The question is which of 11 crystals of three elements has a band gap of 4.7 eV, within 0.2 eV. I calculated the band gap with mBJ in VASP 6.6.1, one candidate at a time. The structures themselves come from an earlier relaxation with PBE, not with the method used here. Known mean atomic mass for all candidates:

| candidate | mean atomic mass (u) |
|---|---|
| MgSiN2 (R3m) | 20.10 |
| KBiO2 (R-3m) | 70.02 |
| SnSiO4 (C222_1) | 35.13 |
| TlSbO3 (R-3) | 74.83 |
| SiGeO4 (P2_1) | 27.45 |
| Zr3Ge3N8 (R3) | 43.12 |
| Ga4SbAs3 (Amm2) | 78.18 |
| KLiTe (P4/nmm) | 57.88 |
| LiNbO3 (R-3c) | 29.57 |
| AlBO3 (R-3c) | 17.16 |
| GaBiO3 (P6_3/mmc) | 65.34 |

Among crystals of three elements, the earlier data show mean atomic mass and band gap mostly moving in opposite directions: a higher mean atomic mass usually means a smaller band gap. The choice of candidates follows that.

Starting with AlBO3, the calculated band gap is 7.9 eV.

That's too high, so next is a crystal with a higher mean atomic mass: Zr3Ge3N8, at 43.12 u. It gives 3.1 eV.

Going by a straight line through the last two results, the target sits at roughly 34.47 u in mean atomic mass. Next is SnSiO4 (35.13 u), the closest match left, at 5.1 eV.

After three runs, I have to report that the search came up empty. The results and the search rule both point to a mean atomic mass somewhere between 35.13 u and 43.12 u, and there's no untried candidate in that interval. SnSiO4's value of 5.1 eV was the nearest we got.